## How to set the biaxial strain in the (010) plane so that W3Mo2 (C2/m) reaches a chosen strain normal to the plane

The question is at which biaxial strain in the (010) plane the strain normal to the plane of W3Mo2 (C2/m) reaches 1.01 %, within 0.20 %. I answered it with PET-OMAD-S calculations in UPET. The choice is limited to -2, -1, +1 and +2 %, so any answer has to be one of those.

I started at +2 %, which gives −1.95 %. The value so far is too low. Since a crystal that is stretched in a plane usually gets thinner across it, the next setting to try is +1 %, and that gives −0.99 %. Fitting a straight line to the last two runs suggests −1.1 %. The closest setting on offer is −1 %, and the result is 0.99 %. That is within the tolerance, so the search stops here.